Sought: the pressure at which the lattice parameter a of Y3TaO7 (Cmcm) reaches 7.120 Å, within 0.010 Å. This is answered by calculations with PBEsol in VASP 6.6.1. Runs are restricted to the settings 0, 4, 8 and 16 GPa.

The search begins at 0 GPa, which gives 7.358 Å.

So far the result is too high. It is known that pressure usually shortens the lattice parameters. The next setting was therefore 4 GPa, which gave 7.290 Å.

The last two runs, joined by a straight line, point to about 14.0 GPa. At 16 GPa, the nearest available, 7.124 Å is obtained.

With this, the target of 7.120 Å is matched within the tolerance. The search ends here.